To locate the share of Te replaced by Se giving a lattice parameter b of 23.048 Å (within 0.060 Å) for Bi5SbTe9 (single layer), a series of PET-OMat-S calculations was run in UPET. The grid of settings comprised 0, 11.1, 66.7, 77.8 and 100 % only.

A first calculation was made at 77.8 % and gave 21.992 Å. Since the value was below the target and one run gave no indication of direction, a second calculation was performed at 66.7 %, yielding 22.137 Å. Since the previous step was in the correct direction but too small, a run at 11.1 %, further along, was carried out. It yielded 22.850 Å. The last step had moved in the right direction but not far enough, so the next run was made further on, at 0 %. It gave 23.009 Å. The value was within the tolerance, and the search was complete after four runs.